Which biaxial strain in the (10-10) plane gives AlInCu2O4 (P-3m1) a minimum direct gap of 1.22 eV, within 0.02 eV? Runs with PBEsol in Quantum ESPRESSO settle it. The available settings are -1.5, 0, +1.5 and +3 %, and no others can be run.

The search starts at +3 %, with a result of 1.07 eV.

Starting at the extreme setting left a value that is too low. Every remaining setting lies on one side. The next run uses +1.5 % and gives 1.22 eV.

This meets the target of 1.22 eV within the tolerance, and the search ends after two runs.